Which of the crystals of four elements has the wanted elastic constant C11

An elastic constant C11 of 228.06 GPa, within 10.00 GPa, is sought among 14 crystals of four elements. The elastic constant C11 of each candidate is obtained separately from a SevenNet-l3i5 calculation in SevenNet.

For each candidate the volume per atom is already known from earlier calculations, and these values are collected in the following table.

| candidate | volume per atom (Å³) |
|---|---|
| Ti3V3Al2C4 (P-3m1) | 12.000 |
| VCo2MoSi2 (P-4m2) | 13.820 |
| Y2AlGaN4 (P3m1) | 14.825 |
| TiFe2BiO6 (R3) | 12.194 |
| Al4CdCuO8 (F-43m) | 10.284 |
| ZnCdNiSn (P3m1) | 19.648 |
| Ti2Nb3WN6 (P3m1) | 10.485 |
| Al4Sb2AsP (R3m) | 26.034 |
| CdHg2Te2Se (I-4m2) | 34.702 |
| ScZr4AlN2 (P-6m2) | 17.160 |
| TiAlBi2O6 (P4/mmm) | 11.634 |
| Na4ZnTe2Cl2 (I4/mmm) | 27.702 |
| GaHgSbSe (R3m) | 30.315 |
| KScSiO4 (P6_3) | 17.516 |

The choice is guided by earlier results for crystals of four elements, in which the elastic constant C11 mostly falls as the volume per atom rises.

1. Starting with KScSiO4, the calculation gives 57.15 GPa.
2. As the result is too low, the search moves to a smaller volume per atom and takes Al4CdCuO8 (10.284 Å³), which comes out at 218.12 GPa.

This meets the target of 228.06 GPa within the tolerance, so this crystal is the match, after two runs.